### Biaxial strain in the (110) plane as a control parameter for the mean nearest-neighbour distance of AgPt3 (Cu3Au type)

The aim was to identify the biaxial strain in the (110) plane at which AgPt3 (Cu3Au type) has a mean nearest-neighbour distance of 2.7884 Å, within 0.0020 Å. To this end, PET-OMat-S calculations were carried out with UPET 0.3.1. No runs are possible at settings other than 0, +0.5, +1 and +1.5 %.

At 0 %, a value of 2.8272 Å was obtained. The first run sat at the edge of the available settings and exceeded the target. The search therefore moved inward to +0.5 %, where the result was 2.8131 Å.

Linear estimation from the last two runs gives approximately +1.38 %. The calculation was therefore performed at +1.5 %, the nearest setting available, and gave 2.7881 Å. With this value, the target is reproduced within the tolerance, and the search was terminated.